A search among crystals of space group C2 that contain tin for a wanted mean nearest-neighbour distance

Calculations with GFN1-xTB in tblite 0.8.0 are used to search 10 crystals of space group C2 that contain tin. The target is a mean nearest-neighbour distance of 2.424 Å, with a tolerance of 0.020 Å. One candidate is calculated at a time. The table gives the mean atomic mass of each candidate. These values are known in advance.

```
candidate     mean atomic mass (u)
SiGe4Sn                         73
SiGe7Sn2C10                     45
Si4Sn                           46
Si5SnC6                         28
Si2Ge3Sn6Pb                     99
Si3Ge5Sn2C10                    40
Si3Sn                           51
Si2Ge5Sn2Pb                     86
Si3Ge5Sn2                       68
Si5Ge6Sn                        58
```

The choice is guided by a trend. For crystals of space group C2 that contain tin, those with a higher mean atomic mass mostly show a larger mean nearest-neighbour distance. The starting candidate is Si5SnC6. The value obtained is 1.929 Å. The value is too low. A higher mean atomic mass is called for, so Si3Ge5Sn2 comes next (68 u). The result is 2.478 Å. A linear estimate from the last two results points to a mean atomic mass near 64 u. The closest candidate left is Si5Ge6Sn, with 58 u. Its value is 2.466 Å. Too high. We move to a lower mean atomic mass and select Si3Sn, with 51 u. There the value is 2.432 Å. With this result the target is met. The search ends here.